The target is a density of 6.89 g/cm³ for Ga3In3Sb2N4 (Cm), within 0.02 g/cm³. The corresponding biaxial strain in the (100) plane is located by a sequence of PBEsol calculations in VASP. Within the present scheme, calculations are possible exclusively at -3, -1.5, 0, +1.5 and +3 %.

The search begins at 0 %, where the value is 6.65 g/cm³. The current value is too low. It is known that stretching a crystal usually lowers its density. The search therefore moves to -1.5 %, which yields 6.77 g/cm³. A straight line through the last two runs reaches the target at about -3.0 %. The nearest available setting, -3 %, gives 6.89 g/cm³. The result is within the tolerance, so the search is complete after three runs.

The runs described above are listed below in the order in which they were performed.

```
strain (%),density (g/cm³)
0,6.65
-1.5,6.77
-3,6.89
```